Which pressure gives SF6 (Im-3m) a minimum direct gap of 9.409 eV, within 0.010 eV? We address this with HSE06+D3 calculations in VASP. Calculations are available only at 0, 2, 4, 6 and 8 GPa.

Our first run uses 0 GPa and returns 9.321 eV. A value that is too low results from the first, extreme setting. Only the settings on one side stay in play. 2 GPa follows and gives 9.375 eV.

A straight line through the last two runs reaches the target near 3.3 GPa. The nearest available setting is 4 GPa. It gives 9.446 eV. The closest result, 9.375 eV, comes from 2 GPa. It still lies outside the tolerance. The target of 9.409 eV lies between the results of the neighbouring settings 2 GPa and 4 GPa. A linear interpolation between them gives about 3.0 GPa. No setting therefore satisfies the target.